A maximum gap near the Fermi level of 1.2 eV, within 0.1 eV, is the target. The 16 candidates are point defects in crystals that contain nitrogen, and each is calculated individually with PBEsol in VASP 6.6.1.

Earlier calculations provide the change in volume per atom of the candidates. The following table summarises them.

| candidate | crystal structure | defect | change in volume (%) |
|---|---|---|---|
| Sc3GaN4 | Pmmm | 6.25% O | -0.333 |
| Al2GaN3 | Cmc2_1 | Pb-doped, cell of 24 atoms | 4.986 |
| YGa3N4 | P3m1 | Si-doped, cell of 32 atoms | -0.533 |
| Ga2InN3 | P3m1 | Sb-doped, cell of 36 atoms | 0.792 |
| AlGa2In3N6 | Cm | 8.33% C | 0.771 |
| Sc2Ga5InN8 | P-42m | Pb-doped, cell of 32 atoms | 2.056 |
| Sc3InN4 | P2/c | Hg-doped, cell of 32 atoms | 0.609 |
| GaAlN2 | P3m1 | O-doped, −2% biaxial strain in the (0001) plane, cell of 36 atoms | 0.774 |
| Al2GaB2N5 | Cm | 12.5% Mg | 0.848 |
| GaN | wurtzite | Ca-doped, cell of 36 atoms | 2.661 |
| Si3N4 | I-43d | 6.25% C | 1.204 |
| Sc3GaInN5 | Cm | Y-doped, cell of 30 atoms | 2.074 |
| AlGa5N6 | Cm | O-doped, cell of 36 atoms | 1.217 |
| Sn3N4 | P6_3/m | Ga-doped, cell of 28 atoms | -1.837 |
| Ca3SbN | Pm-3m | Se-doped, cell of 35 atoms | -0.822 |
| BeSiN2 | I-42d | S-doped, cell of 32 atoms | 4.159 |

For point defects in crystals that contain nitrogen, earlier results link change in volume per atom and maximum gap near the Fermi level. Those with a larger change in volume per atom mostly have a larger maximum gap near the Fermi level. This relation guides the choice.

Beginning with Pb-doped Al2GaN3, the calculated maximum gap near the Fermi level is 1.7 eV.

Since the result is too high, S-doped BeSiN2 is chosen next for its smaller change in volume per atom of 4.159 %. It yields 2.5 eV.

Contrary to expectation, S-doped BeSiN2 lies further from the target. This shows that the change in volume per atom alone does not decide the outcome. Since the result is too high, O-doped AlGa5N6 is chosen next for its smaller change in volume per atom of 1.217 %. It yields 1.9 eV.

Since the result lies above the target, a crystal with a smaller change in volume per atom is taken next: Si-doped YGa3N4, at -0.533 %, which gives 1.2 eV.

The target was 1.2 eV, and this result lies within the tolerance. This crystal is therefore the one that was sought.